The question is which of 10 crystals of four elements has an effective electron mass of 0.48 mₑ, within 0.02 mₑ. The effective electron mass is calculated for one candidate at a time with mBJ in VASP. Structural relaxation had been performed separately, with PBEsol, before the values reported here were computed.

Values of the band gap from earlier calculations are available for all candidates and are collected below.

| candidate | structure | band gap (eV) |
|---|---|---|
| LuScP2O8 | I-4m2 | 5.52 |
| Si2GeSnO8 | P-1 | 4.18 |
| TiSiSn2O8 | I-4m2 | 3.86 |
| NaSbTeSe | P3m1 | 0.59 |
| KSn2BiO6 | P4/mmm | 3.02 |
| ZnAlInSe4 | I-4 | 2.45 |
| Mg3Zn4CdO8 | R-3m | 2.80 |
| ZnPbTeSe | P3m1 | 1.14 |
| Si2SnCO8 | Imm2 | 3.87 |
| ScInSi2O7 | C2/c | 5.80 |

The choice of the next candidate is guided by earlier results for crystals of four elements, in which a larger band gap is mostly accompanied by a larger effective electron mass.

The search starts with ScInSi2O7, for which the calculation gives 0.69 mₑ.

As the value is too high, a candidate with a smaller band gap is selected, namely LuScP2O8, with 5.52 eV. Its result is 6.09 mₑ.

Contrary to the rule of thumb, the calculation for LuScP2O8 moved the result away from the target. The band gap is thus not all that matters, and further candidates are examined. Because the result lies above the target, the choice falls on a crystal with a smaller band gap, namely NaSbTeSe (0.59 eV). The calculated value is 0.17 mₑ.

From the last two results, a straight line gives a band gap of about 0.85 eV as the estimate for the target. The candidate closest to it among those remaining is ZnPbTeSe (1.14 eV), for which the calculation gives 0.47 mₑ.

This crystal is therefore the one sought, and the search ends here.